We searched for the pressure that brought the volume per atom of CsAu (CsCl type) to 38.283 Å³, to within 0.500 Å³, using PET-OMat-S+D3(BJ) calculations in UPET. Only a fixed set of settings was available for the simulations: 0, 2, 4 and 8 GPa.

Starting at 4 GPa, the calculation returned 31.656 Å³. With the current value too low, the search drew on a basic fact: pressure lowers the volume per atom. Following it, the next run was made at 0 GPa and gave 38.240 Å³. With that, the target of 38.283 Å³ was met, and the search stopped.